**Biaxial strain in the (0001) plane needed for a chosen strain normal to the plane in Ge7C (P3m1)**

We look for the biaxial strain in the (0001) plane at which Ge7C (P3m1) has a strain normal to the plane of 0.20 %. A deviation of up to 0.04 % is accepted. Each run is an r2SCAN calculation with VASP. Runs can be done at -1.6, -0.8, +0.8 and +1.6 % and nowhere else. Any answer has to come from one of these settings.

We start at +1.6 %. The result is −0.39 %. The last result is too low. The relevant physics is that a crystal that is stretched in a plane usually gets thinner across it. +0.8 % lies on the side this suggests. Its result is −0.20 %. Drawing a straight line through the last two results gives about −0.88 %. The next run is at −0.8 %, the nearest option. The result is 0.20 %. This matches 0.20 % within the tolerance. No further runs are needed.